The task is to pick, from 11 crystals that contain aluminium, a crystal with a band gap of 2.72 eV within 0.10 eV. We calculate the band gap with r2SCAN in the unnamed code, one candidate at a time. All structures were first relaxed with rVV10 and then used as they were. The mean atomic mass of each candidate is already known and is listed below.

```json
[
  {"candidate": "AlBAs2 (P-3m1)", "mean atomic mass (u)": 47},
  {"candidate": "AlB2Sb3 (Amm2)", "mean atomic mass (u)": 69},
  {"candidate": "Al2NCl (P3m1)", "mean atomic mass (u)": 26},
  {"candidate": "AlB3P4 (C2/m)", "mean atomic mass (u)": 23},
  {"candidate": "Al2PN (P-6m2)", "mean atomic mass (u)": 25},
  {"candidate": "AlB5N6 (P-62m)", "mean atomic mass (u)": 14},
  {"candidate": "Al5BN6 (P-62m)", "mean atomic mass (u)": 19},
  {"candidate": "Al2B2P3N (P-6m2)", "mean atomic mass (u)": 23},
  {"candidate": "ZnAl2P2I2 (R3m)", "mean atomic mass (u)": 62},
  {"candidate": "AlBP2 (P3m1)", "mean atomic mass (u)": 25},
  {"candidate": "AlB2P3 (Amm2)", "mean atomic mass (u)": 24}
]
```

Earlier results help here. Among crystals that contain aluminium, those whose mean atomic mass is higher mostly have a band gap that is smaller, and this guides the choice.

Starting with ZnAl2P2I2, we obtain 0.00 eV. The result is too low. Following the rule of thumb, we pick Al2NCl, which has a lower mean atomic mass of 26 u, and obtain 0.00 eV. Since the result is too low, we move to AlB5N6, whose mean atomic mass of 14 u is lower. Its result is 4.35 eV. A linear estimate from the last two results suggests a mean atomic mass near 18 u. The closest remaining candidate is Al5BN6, at 19 u, which yields 2.68 eV. The result agrees with 2.72 eV within the tolerance, so this is the crystal that was sought.